At which pressure does the lattice parameter a of GaAs (zinc blende) reach 5.5825 Å, within 0.0090 Å? Calculations with PET-OMat-S+D3(BJ) in UPET answer this. The data set covers 0, 2, 4, 6 and 8 GPa and no other settings.

The first run, at 0 GPa, gives 5.6851 Å. The last value was too high. It is known that pressure usually shortens the lattice parameters. The next run therefore uses 2 GPa, and the result is 5.6314 Å. A straight line through the last two runs reaches the target at about 3.8 GPa. The nearest available setting is 4 GPa. It gives 5.5841 Å. The target is met within the tolerance. The search ends after three runs.